# Screening crystals that contain chlorine for a set minimum direct gap

The task is to find, among 11 crystals that contain chlorine, a crystal with a minimum direct gap of 1.6 eV give or take 0.2 eV. We work through the candidates one by one, using r2SCAN+D4 in VASP 6.6.1. The crystal structures had been relaxed beforehand with PBEsol.

The following table gives the known mean atomic mass for every candidate.

| candidate | structure | mean atomic mass (u) |
|---|---|---|
| Sr2CN2Cl2 | C2/m | 41 |
| CuCl | wurtzite | 49 |
| CsAuCl3 | I4/mmm | 87 |
| BaClF | P4/nmm | 64 |
| AgCl | wurtzite | 72 |
| RbClO4 | P4_2/nmc | 31 |
| AuCl | wurtzite | 116 |
| CsClO4 | P4_2/nmc | 39 |
| LiClO4 | P4_2/nmc | 18 |
| KClO4 | P4_2/nmc | 23 |
| LiCl | wurtzite | 21 |

Earlier results show that, for crystals that contain chlorine, the minimum direct gap is mostly smaller where the mean atomic mass is higher. This is the rule we use to pick candidates.

First up is RbClO4. Its minimum direct gap is 6.3 eV.

We are too high, which points to a crystal with a higher mean atomic mass. With 87 u, CsAuCl3 fits, and it gives 0.7 eV.

Drawing a straight line through the last two results, we expect the target near a mean atomic mass of 78 u. The closest remaining candidate is AgCl, at 72 u, which gives 1.6 eV.

That makes this crystal the one we wanted, and the search is done.